Which biaxial strain in the (001) plane gives CaZrC4 (P-1) a density of 3.640 g/cm³, within 0.008 g/cm³? To find out, we calculate the density with PBE in CP2K at several settings. Only the settings 0, +1.2, +2.4 and +3.6 % are open to calculation, and no values in between can be tried.

The search opens with a run at 0 %, which gives 3.740 g/cm³. So far the value is too high. Physics gives a clear hint here: stretching a crystal usually lowers its density. Following that hint, we move to +1.2 % and obtain 3.703 g/cm³. By a straight-line estimate from the two latest runs, we need about +3.2 %. The closest setting is +3.6 %, which gives 3.626 g/cm³. With the target between the values at +1.2 % and +3.6 %, the next setting is +2.4 %. There we find 3.665 g/cm³. The search ends without a match. Of the two neighbouring settings +2.4 % and +3.6 %, whose results enclose 3.640 g/cm³, +3.6 % comes closest with 3.626 g/cm³, though still outside the tolerance. If we draw a straight line between the two results, it meets the target at about +3.2 %.